Tuning AlCo (CsCl type) to a set mean nearest-neighbour distance through the pressure

The mean nearest-neighbour distance of AlCo (CsCl type) depends on the pressure. Which pressure gives 2.423 Å, within 0.002 Å? revTPSS calculations in VASP 6.6.1 are used to find out. Runs are available only at 0, 2.5, 5 and 10 GPa.

First run: 0 GPa, giving 2.443 Å. The value so far is too high. Since pressure usually brings the atoms closer together, the next setting is 2.5 GPa. It gives 2.433 Å. By a straight line through the last two results, the target lies near 5.0 GPa. So the next run is at 5 GPa. It gives 2.424 Å. This is within the tolerance. The search ends.